Determination of the biaxial strain in the (100) plane that gives GeO2 (rutile) a specified volume per atom

For GeO2 (rutile), the biaxial strain in the (100) plane is varied until the calculated volume per atom equals 9.800 Å³ within 0.010 Å³. All runs use PBE+D3(BJ) in VASP. Only the following settings can be evaluated: 0, +0.8, +1.6 and +2.4 %.

The starting point is +1.6 %. The result there is 9.862 Å³. The value so far is too high. Since stretching a crystal usually gives it more volume, the next run uses 0 %, which gives 9.733 Å³. Drawing a straight line through the two most recent results gives an estimate of about +0.83 %. At +0.8 %, the nearest setting available, the value is 9.795 Å³. The result is close enough to the target, and the search stops after three runs.

The table below lists each run described above, in the order performed.

| strain (%) | volume per atom (Å³) |
|---|---|
| 1.6 | 9.862 |
| 0 | 9.733 |
| 0.8 | 9.795 |